**Fermi velocity of NiAs (NiAs type) as a function of biaxial strain in the (11-20) plane**

For NiAs (NiAs type), the biaxial strain in the (11-20) plane is sought that gives a Fermi velocity of 6.512 ×10⁵ m/s, with a tolerance of 0.010 ×10⁵ m/s. All runs use r2SCAN in the unnamed plane-wave code. Structural relaxation preceded these calculations and was done with PBEsol. Calculations can be carried out at the following settings only: -1, 0, +1 and +2 %.

First setting: 0 %. Result: 6.352 ×10⁵ m/s. Too low. To learn which direction raises it, the next run is at +2 %, which gives 6.517 ×10⁵ m/s.

This meets the target of 6.512 ×10⁵ m/s within the tolerance, and the search stops here. By interpolation between the runs, the setting for exactly 6.512 ×10⁵ m/s is about +1.94 %.